**Matching a required band gap across crystals that contain cadmium**

The aim was to find, among 12 crystals that contain cadmium, a crystal whose band gap equals 3.899 eV to within 0.100 eV. Each candidate was calculated in turn using PBE0@PBE in GPAW. The crystal structures used in these calculations had previously been relaxed with PBE. The following table gives the known mean atomic mass of each candidate.

| candidate | structure | mean atomic mass (u) |
|---|---|---|
| Mg3Zn4CdO8 | Pm | 35.9 |
| Cs2CdClF3 | Immm | 67.2 |
| Cd2TeSe | P-4m2 | 107.8 |
| MgCd2Te2Se | P3m1 | 97.2 |
| MgCdS2 | R-3m | 50.2 |
| Al2GaInCd2O8 | Pm | 42.2 |
| HfCd4SnO8 | P2/m | 62.5 |
| Mg3CdO4 | R-3m | 31.2 |
| MgZnCd2O4 | Pm | 47.3 |
| In2CdO4 | spinel | 58.0 |
| Mg2CdO3 | P3m1 | 34.8 |
| Mg3CdO4 | Cm | 31.2 |

For crystals that contain cadmium, previous calculations indicate that those with a higher mean atomic mass mostly have a smaller band gap, and the next candidate was chosen on this basis.

We began with Al2GaInCd2O8, for which the band gap was calculated to be 3.112 eV. Since the value was too low, Mg3CdO4 (Cm) was calculated next, its mean atomic mass of 31.2 u being lower. The result was 3.953 eV. The search therefore converged on Mg3CdO4 (Cm), which gave 3.953 eV, after two runs.